At what biaxial strain in the (11-20) plane does the volume per atom of SiGe (P-3m1) reach 23.56 Å³, within 0.04 Å³? Calculations with GFN1-xTB in tblite 0.8.0 answer this. Calculations can be done for 0, +0.8, +1.6 and +2.4 % and for no other setting.

The first run, at 0 %, gives 23.06 Å³.

The result is too low, and stretching a crystal usually gives it more volume. So +0.8 % is the next setting. It yields 23.30 Å³.

By a linear estimate, the target lies at about +1.67 %. The closest available setting is +1.6 %, and it gives 23.56 Å³.

The target is 23.56 Å³, and this result lies within the tolerance. We stop here.

All runs described above appear below, in order.

| strain (%) | volume per atom (Å³) |
|---|---|
| 0 | 23.06 |
| 0.8 | 23.30 |
| 1.6 | 23.56 |